The lattice parameter c of LiAuO (Fddd) should come to 9.74 Å, within 0.03 Å. The question is which pressure achieves this, and PBE calculations in SIESTA settle it. The calculations could be run only at 0, 5, 10, 15 and 20 GPa.

The search begins at 20 GPa, which gives 9.32 Å.

The value stands too low at this point. Because pressure usually shortens the lattice parameters, the right move is clear. The search goes to 15 GPa. There it finds 9.45 Å.

By a linear estimate, the target lies near 3.8 GPa. The next run uses the closest setting, 5 GPa. It returns 9.76 Å.

The value falls within the tolerance. With three runs, the search is complete.